Goal: a volume per atom of 20.45 Å³ for AlCuCl4 (P2/m), within 0.05 Å³, by adjusting the strain along [100] under uniaxial stress. Calculations: PBE+D3(BJ), VASP. Runs are possible at -2.4, -1.2, 0, +1.2 and +2.4 % and at no other settings.

The first run, at 0 %, gives 20.68 Å³. The result so far is too high. Since stretching a crystal usually gives it more volume, I moved to −2.4 %, which gives 20.23 Å³. Drawing a straight line through the last two results puts the target near −1.2 %. So next is −1.2 %, giving 20.46 Å³. That is within the tolerance, so the search ends here.